### Which of the crystals of space group P-42m has the wanted maximum zone-centre phonon frequency without LO shift

Among 10 crystals of space group P-42m, find one with a maximum zone-centre phonon frequency without LO shift of 476 cm⁻¹ to within 20 cm⁻¹. Each candidate needs its own PET-OMat-S calculation in UPET 0.3.1. Earlier calculations give the bulk modulus of each candidate. They are listed below.

\begin{tabular}{lr}
\hline
candidate & bulk modulus (GPa) \\
\hline
Al5Ga2InN8 & 175.1 \\
B4As2PN & 164.4 \\
Y2ScGaN4 & 122.0 \\
Cu2AuAsS4 & 70.2 \\
ScAl2InN4 & 154.6 \\
B4SbAs2P & 122.2 \\
Ga2FeS4 & 48.4 \\
AlGa2BN4 & 209.4 \\
ZnGa6SiN8 & 169.3 \\
Zn3Al5Au4 & 86.5 \\
\hline
\end{tabular}

We use a rule from earlier results for crystals of space group P-42m. A higher bulk modulus usually comes with a higher maximum zone-centre phonon frequency without LO shift. This guides the choice. ZnGa6SiN8 comes first. Its maximum zone-centre phonon frequency without LO shift is 779 cm⁻¹. The result is above the target. We move to Zn3Al5Au4, with a lower bulk modulus of 86.5 GPa. Its result is 287 cm⁻¹. Drawing a straight line through the last two results suggests a bulk modulus of about 118.3 GPa. Next is Y2ScGaN4, which comes nearest with 122.0 GPa. It returns 592 cm⁻¹. Consider where the search has led. The rule we followed, together with the results, puts the bulk modulus of the wanted crystal between 86.5 GPa and 122.0 GPa. We have no untried candidate in that range, so the search stops. Of all the results, that of Y2ScGaN4 came nearest, at 592 cm⁻¹.